For 11 crystals that contain zirconium I look for a width of the top valence band of 0.16 eV, allowing 0.02 eV. The width of the top valence band is calculated in the unnamed plane-wave code with PBEsol, one candidate after another. From earlier calculations, the candidates have the volumes per atom shown here.

```
candidate         structure  volume per atom (Å³)
BaZrO3               I4/mcm                 14.57
CaZrF6                Fm-3m                 19.26
Sr3Zr2O7             I4/mmm                 14.73
ZrO2               fluorite                 10.82
ZrTiO4             P2_12_12                 11.25
ZrO2                 Pca2_1                 11.22
ZrO2                anatase                 14.19
SrZrO3                 P4mm                 14.17
PbZrO3                  R3c                 14.22
SrZrO3     cubic perovskite                 14.09
SrZrO3                 Imma                 13.70
```

Earlier results for crystals that contain zirconium show that those with a larger volume per atom mostly have a smaller width of the top valence band, and I use this to guide the choice. A first calculation, for ZrO2 (Pca2_1), gives a width of the top valence band of 0.83 eV. The value exceeds the target. Next comes Sr3Zr2O7, with a larger volume per atom of 14.73 Å³, and it gives 0.47 eV. Too high. I therefore pick CaZrF6, whose volume per atom is larger at 19.26 Å³, and obtain 0.17 eV. So this is the crystal the search was meant to find.